## Finding the biaxial strain in the (110) plane at which AlBN2 (P-4m2) reaches a given volume per atom

The question is at which biaxial strain in the (110) plane the volume per atom of AlBN2 (P-4m2) reaches 8.008 Å³, within 0.020 Å³. I answered it with PBEsol calculations in VASP. We can only run the calculations at -1, 0, +1 and +2 %.

The first setting is +1 %. The result is 8.145 Å³. The value so far is too high. Since stretching a crystal usually gives it more volume, the next run was -1 %, which gave 7.974 Å³. The target lies between the results at -1 % and +1 %, so the next run is at 0 %, between them. It gives 8.062 Å³. Between the neighbouring settings -1 % and 0 %, the result crosses 8.008 Å³, but neither one is within the tolerance. So no available setting meets the target. The closest result is 7.974 Å³, from -1 %. Linear interpolation puts 8.008 Å³ at about -0.6 %.